The mean nearest-neighbour distance of MnZnAl4Te8 (C2) as a function of biaxial strain in the (001) plane, and where it hits the target

This search concerns MnZnAl4Te8 (C2): which biaxial strain in the (001) plane gives a mean nearest-neighbour distance of 2.6450 Å, within 0.0005 Å? Each run is a PBEsol calculation in the unnamed plane-wave code. The settings available for the runs are -1, -0.5, 0, +0.5 and +1 %, and no others.

The first run, at -1 %, gives 2.6353 Å. So far the result is too low. We know that stretching a crystal usually moves its atoms apart, so the next run uses -0.5 %. It gives 2.6384 Å. From the last two runs, a linear estimate points to +0.56 %. Rounding to the nearest available setting, we run at +0.5 % and obtain 2.6434 Å. A straight line through the last two runs reaches the target at about +0.82 %. The nearest available setting is +1 %, which gives 2.6449 Å. With 2.6449 Å at +1 %, the target is met. In total we needed four runs.